## Reaching a target volume per atom in CdAuP3 (C2/m) by adjusting the biaxial strain in the (010) plane

The question is at which biaxial strain in the (010) plane the volume per atom of CdAuP3 (C2/m) reaches 20.291 Å³, within 0.030 Å³. Calculations with SevenNet-0 in SevenNet are used to answer it. Runs can be carried out at -3, -2, -1 and 0 %, and at no other setting.

The initial run is made at 0 % and gives 20.462 Å³.
Because stretching a crystal usually gives it more volume, the search can respond to a value that is too high in a definite way. It continues with -1 %. That run gives 20.288 Å³.
The target of 20.291 Å³ is thus met within the tolerance. The search ends after two runs.